The objective was a volume per atom of 13.64 Å³ (tolerance 0.10 Å³) for BAs (wurtzite), adjusted through the share of As replaced by P. Runs were done in the unnamed plane-wave code with HSE06. Runs were possible only at 0, 25, 50, 75 and 100 %.

At 100 %, the initial run yielded 11.57 Å³. The initial setting was at one end of the range, and the result was too low. All remaining candidates lay on one side of it. The next run used 75 % and gave 12.05 Å³. The result moved toward the target without reaching it. The search continued to 50 %, which gave 12.54 Å³. The change was in the right direction but too small. A run further on, at 25 %, gave 13.05 Å³. Moving further in the same direction, a run at 0 % yielded 13.57 Å³. This satisfied the target value, 13.64 Å³, within the tolerance. The search was stopped after five runs.